This entry determines, by PET-OMat-S calculations in UPET, the share of V replaced by Cr at which V2Te3 (R-3) attains an elastic constant C13 of 22.8 GPa within 2.0 GPa. The available settings are limited to 25, 50, 75 and 100 %. No other settings can be run.

A first calculation at 50 % yields 29.9 GPa. The value is above the target. A single run does not tell me the direction, so I try 75 % next and get 27.9 GPa. That moved toward the target without reaching it. I continue in the same direction to 100 % and get 19.5 GPa. No available setting meets the target. The neighbouring settings 75 % and 100 % give results on either side of 22.8 GPa, and neither is close enough. I report 100 % as the closest, with 19.5 GPa, and estimate by linear interpolation that the target would be reached at about 90 %.